Selecting from crystals that contain hafnium by formation energy

Among 9 crystals that contain hafnium, we seek a formation energy of -3.6034 eV/atom, allowing a deviation of 0.0800 eV/atom. Calculations with TPSS in VASP 6.6.1 proceed one candidate at a time. The following table gives, for every candidate, the mean nearest-neighbour distance known from earlier calculations.

```
candidate,structure,mean nearest-neighbour distance (Å)
Li5HfAs2N,P4/mmm,2.251
HfO2,Pca2_1,2.067
Hf2Cd,I4/mmm,3.050
HfTa,P4/mmm,2.921
HfTiSiGe,Pm,2.627
HfSe2,Pca2_1,2.642
HfS2,Pca2_1,2.524
CeHf,R-3m,3.207
Zr2HfN3,P-3m1,2.269
```

The choice of candidates draws on earlier results for crystals that contain hafnium: within this group, a higher formation energy mostly accompanies a larger mean nearest-neighbour distance.

For Zr2HfN3, our first candidate, the calculation yields -1.8628 eV/atom.

Since the result exceeds the target, the next candidate has a smaller mean nearest-neighbour distance. We take HfO2 (2.067 Å) and find -3.6035 eV/atom.

This crystal matches the target -3.6034 eV/atom and ends the search after two runs.